The aim is to find the pressure at which the mean nearest-neighbour distance of Ni6Si2Ge (P-6) reaches 2.307 Å within 0.002 Å. Each run uses PBEsol in VASP 6.6.1. Only the settings 0, 5, 10, 15 and 20 GPa are available for calculation.

Starting at 0 GPa, the result is 2.325 Å. The search has so far given a value that is too high. We used the fact that pressure usually brings the atoms closer together to choose the next setting. That setting is 5 GPa. The result is 2.316 Å.

A linear estimate gives about 10.0 GPa. The nearest setting that can be used is 10 GPa. It gives 2.308 Å. This result matches the target of 2.307 Å within the tolerance. The search ends here, after three runs.